Which biaxial strain in the (001) plane brings the in-plane stress of GeO2 (rutile) to 3.72 GPa, within 0.40 GPa, was established by successive r2SCAN calculations with GPAW. Calculations are available only at -1, -0.5, +0.5 and +1 %, so the search is confined to these settings.

The first calculation, at −0.5 %, gives −2.14 GPa. It is known that more stretching needs more tensile stress. As the result so far was too low, the search continued with +0.5 %, yielding 2.01 GPa. A straight line through the last two results reaches the target at about +0.91 %. The nearest available setting is +1 %, which gives 3.90 GPa. This lies within the tolerance, and the search ended there.

In the table below, the runs described above appear in the sequence in which they were performed.

<table>
<tr><th>strain (%)</th><th>in-plane stress (GPa)</th></tr>
<tr><td>−0.5</td><td>−2.14</td></tr>
<tr><td>0.5</td><td>2.01</td></tr>
<tr><td>1</td><td>3.90</td></tr>
</table>